Among 10 crystals of space group P-62c that contain oxygen, the task is to find a crystal whose volume per atom is 9.69 Å³ to within 0.20 Å³. The volume per atom is calculated with PBEsol, in VASP, candidate by candidate. The table gives the known mean atomic mass for every candidate.

| candidate | mean atomic mass (u) |
|---|---|
| BaAlGaBr2O3 | 55.23 |
| BaAlAsO3F2 | 40.65 |
| BaAlPO3F2 | 35.16 |
| BaAlGaO3F2 | 40.00 |
| BaAlGaCl2O3 | 44.12 |
| BaAlBO3F2 | 32.64 |
| BaBe3O4 | 28.55 |
| BaAlGaH2O3 | 35.51 |
| CaBe3O4 | 16.39 |
| Be3PbO4 | 37.28 |

For crystals of space group P-62c that contain oxygen, earlier data link a higher mean atomic mass to a larger volume per atom in most cases, and this steers the selection. A first calculation, for BaAlAsO3F2, gives 14.05 Å³. That is too high. The next candidate has a lower mean atomic mass: BaBe3O4 (28.55 u), which gives 10.80 Å³. The last result is too high, so a crystal with a lower mean atomic mass comes next: CaBe3O4, at 16.39 u. It gives 9.76 Å³. Close enough to 9.69 Å³, so this crystal is the one looked for.